## Which biaxial strain in the (0001) plane gives La2Zn3Ni4Ge3 (P6/mmm) the wanted volume per atom

Finding the biaxial strain in the (0001) plane at which the volume per atom of La2Zn3Ni4Ge3 (P6/mmm) is 16.02 Å³, within 0.04 Å³, took several PBEsol calculations in VASP, which I describe below. Bear in mind that the calculations can be set up at -2.4, -1.2, 0, +1.2 and +2.4 % and at no other settings.

The first run, at -2.4 %, gave 15.56 Å³.

The value so far was too low, and since stretching a crystal usually gives it more volume, the next setting had to lie on the side that corrects this. I chose 0 %, which gave 16.02 Å³.

Since this lies within the tolerance, the search was complete after two runs.